An electron affinity of 5.074 eV, within 0.060 eV, is sought among 11 single layers. For this purpose, the candidates are calculated individually with VASP 6.6.1 at the PBE level. The crystal structures were relaxed beforehand with PBE+D3(BJ).

For each candidate, the band gap has been obtained in earlier calculations. These values are collected in the table below.

```
candidate,band gap (eV)
ZrHfSe4,0.4
TiSe2,0.5
WMoS4,1.8
Hg6Si2O7,2.2
PtSnSe4,1.4
ZrS2,1.1
CdI2,2.4
MoS2,1.8
As2Se3,0.8
NbS2Cl2,1.6
Ga3Se2S,2.2
```

For single layers, a larger band gap has been found in earlier results to go mostly with a smaller electron affinity, and the selection was guided accordingly.

The calculation for As2Se3, chosen as the first candidate, gives 4.335 eV. As the value falls short of the target, a candidate with a smaller band gap is chosen, namely ZrHfSe4 (0.4 eV), which yields 5.092 eV. This crystal is thus the one sought, and no further candidates were calculated. In total, two runs were made.